**Candidate crystals that contain selenium for a prescribed maximum zone-centre phonon frequency without LO shift**

Out of 10 crystals that contain selenium, one is sought whose maximum zone-centre phonon frequency without LO shift equals 490.5 cm⁻¹ within 10.0 cm⁻¹. The maximum zone-centre phonon frequency without LO shift is computed candidate by candidate with CHGNet 0.3.0 in the chgnet package. The table below lists the candidates together with their mean atomic mass, which is already known.

```
candidate	mean atomic mass (u)
GaAgSe2 (I-42d)	84
In2Se3 (Imm2)	93
Bi2SeO2 (I4/mmm)	106
Sn3Se2S (P-3m1)	91
Pb2SeS (R-3m)	131
ZnCd3Se4 (Pm)	90
Sn4Se3S (Pm-3m)	93
NbGaSe2O2 (Cmmm)	59
Zn2TeSe (R3m)	84
Mg3Te2Se (Imm2)	68
```

Among crystals that contain selenium, a higher mean atomic mass mostly goes with a smaller value of the maximum zone-centre phonon frequency without LO shift, according to earlier results. The search uses this relation.

1. The first candidate is ZnCd3Se4. Its maximum zone-centre phonon frequency without LO shift comes out as 164.5 cm⁻¹.
2. The result is below the target. Moving to a lower mean atomic mass leads to NbGaSe2O2, whose mean atomic mass is 59 u. The calculation gives 496.6 cm⁻¹.

It meets the target of 490.5 cm⁻¹ within the tolerance. The search ends after two runs.